Question: what strain along [1-100] under uniaxial stress gives CrAgS2 (R3m) a band gap of 0.453 eV, within 0.005 eV? The runs below use PBEsol as implemented in VASP 6.6.1. Runs are available at -1.5, -0.75, 0, +0.75 and +1.5 % and at no other settings.

I start at +0.75 % and obtain 0.501 eV.

This is too high. A single run does not tell me the direction, so I add a run at -0.75 % and get 0.452 eV.

This meets the target within the tolerance, which ends the search after two runs.

I estimate by interpolation that exactly 0.453 eV corresponds to about -0.719 %.